For ScInTe2S (single layer), the biaxial strain in its plane is sought at which the mean nearest-neighbour distance equals 2.732 Å to within 0.002 Å. Each run uses PBEsol in VASP. The available settings are limited to -2, -1, 0, +1 and +2 %.

A first calculation at 0 % gives 2.743 Å.

The value so far is too high. Since stretching a crystal usually moves its atoms apart, the next setting is −1 %, which gives 2.733 Å.

The result lies within the tolerance, so the search stops here.